Goal: a mean nearest-neighbour distance of 2.746 Å for CuSn4 (Ccce), within 0.001 Å, by adjusting the strain along [010] under uniaxial stress. All runs use PBEsol in VASP 6.6.1. In this workflow I am limited to the settings -3, -2, -1 and 0 %.

Starting at -1 %, I get 2.751 Å. At this point the result was too high. It is known that stretching a crystal usually moves its atoms apart, so the next run used -2 % and gave 2.746 Å. This result is close enough to the target of 2.746 Å, and I end the search after two runs.